# Target transverse strain for TiN (rock salt): search over strain along [110] under uniaxial stress

Task: find the strain along [110] under uniaxial stress at which the transverse strain of TiN (rock salt) reaches -0.126 %, within 0.020 %. Each run calculates the transverse strain with PBEsol in SIESTA 5.4.2. Each run must use one of the following settings: -1, -0.5, +0.5 and +1 %.

The search starts at -1 % with a result of 0.228 %.

With the value too high, the search moves toward +0.5 % because a crystal that is stretched in one direction usually shrinks across it. That run gives -0.127 %.

The result lies within the tolerance of the target, and the search stops after two runs.